I want the mean nearest-neighbour distance of Cs2SiF6 (Fm-3m) to come to 2.01 Å, within 0.01 Å, and I search for the pressure that achieves this with CHGNet 0.3.0 calculations in the chgnet package. Runs are available at 0, 2.5, 5 and 10 GPa and at no other setting.

Starting at 0 GPa, I obtain 2.06 Å. The value so far is too high. Since pressure usually brings the atoms closer together, I know which side to search on, and I try 2.5 GPa next. It gives 2.03 Å. The linear estimate from the last two runs is about 4.2 GPa. I use 5 GPa, the nearest available setting, which gives 2.01 Å. This is within the tolerance of the target, so I stop here after three runs.